# Looking through crystals of space group R3m that contain sulfur for a set value of band gap

The question: which of 13 crystals of space group R3m that contain sulfur has a band gap of 0.72 eV, within 0.10 eV? We calculate the band gap with PBE+D3 in SIESTA 5.4.2, one candidate at a time.

For reference, these are the volumes per atom of the candidates from earlier calculations.

\begin{tabular}{lr}
\hline
candidate & volume per atom (Å³) \\
\hline
Hg2SeS & 27.75 \\
Hg5TeSeS3 & 28.27 \\
CdHgTeS & 30.59 \\
ZnIn2S4 & 23.23 \\
GaInS2 & 24.37 \\
Cd2SeS & 27.01 \\
MgHgS2 & 24.38 \\
GaS & 22.13 \\
ZnHg4S5 & 24.69 \\
ZnS & 19.87 \\
Sb2TeSeS & 28.13 \\
InS & 27.08 \\
Mg2SeS & 24.70 \\
\hline
\end{tabular}

Earlier results give a guide for crystals of space group R3m that contain sulfur: when the volume per atom is larger, the band gap is mostly smaller. The first candidate, CdHgTeS, comes out at 0.00 eV. Below the target, so we choose Sb2TeSeS, whose volume per atom of 28.13 Å³ is smaller, and obtain 0.48 eV. Drawing a straight line through the two latest results, we expect the target near a volume per atom of 26.90 Å³. We take Cd2SeS (27.01 Å³) and get 0.82 eV. This is the crystal we were looking for, found after three runs.